Among 13 crystals that contain tantalum, we want one whose density of states near the Fermi level is 0.182 states/eV per atom, within 0.040 states/eV per atom. The density of states near the Fermi level comes from PBEsol calculations in FLEUR MaX-R8.1, one crystal at a time. The crystal structures were relaxed beforehand with another method, r2SCAN. For every candidate, the mean atomic mass is known in advance. Here it is.

```
candidate          mean atomic mass (u)
HfTa2MoC4 (Pmm2)                  85.55
Ta3In (P4/mmm)                   164.42
TiTaSiGe (Pmmm)                   82.38
ZrTaC2 (R-3m)                     74.05
TaNbN2 (Pmma)                     75.47
Ta3Pt (Pm-3n)                    184.48
HfTaNbC3 (Imm2)                   81.40
HfTa2MoC4 (R3m)                   85.55
TiTa2C3 (P-3m1)                   74.30
TiTaCo5Ru (Pmm2)                  78.07
TaC (zinc blende)                 96.48
Ta3Nb3Zn4 (Amm2)                 108.31
Zr3TaC4 (Pm-3m)                   62.83
```

For crystals that contain tantalum, earlier results show that a higher mean atomic mass mostly goes with a higher density of states near the Fermi level. We use this to pick the next candidate.

Candidate 1 is HfTaNbC3. We get a density of states near the Fermi level of 0.299 states/eV per atom. The result is too high, so we go to a lower mean atomic mass. The next candidate is ZrTaC2 (mean atomic mass 74.05 u). We get 0.290 states/eV per atom. The result is too high. Next comes a crystal with a lower mean atomic mass. We take Zr3TaC4 (62.83 u) and get 0.207 states/eV per atom. The search ends here, after three runs. This is the crystal we looked for.